Among 12 crystals of space group Fm-3m, I looked for one with a longitudinal speed of sound of 1.836 km/s, give or take 0.200 km/s. Each candidate was calculated separately with PBE in CP2K 2026.2. Known mean atomic mass for all candidates:

```
candidate  mean atomic mass (u)
ZrZn3                        72
Rb2PtBr6                     94
Ba2HfTiS6                    69
Cs2WCl6                      74
K2WCl6                       53
SrCaSn2O6                    46
Mg7Ta                        44
Rb2WCl6                      63
RbKCu2F6                     37
Ca6SnPbO2                    60
Mg7Nb                        33
Ca6Ge2SO                     43
```

For crystals of space group Fm-3m, earlier results suggest that those with a higher mean atomic mass mostly have a lower longitudinal speed of sound. That helps narrow down which candidate to try.

1. Starting with SrCaSn2O6, the calculated longitudinal speed of sound is 6.608 km/s.
2. Too high. Moving to a higher mean atomic mass, the next candidate is Rb2PtBr6 (94 u), which gives 2.017 km/s.

This crystal fits 1.836 km/s, which means the search is over after two runs.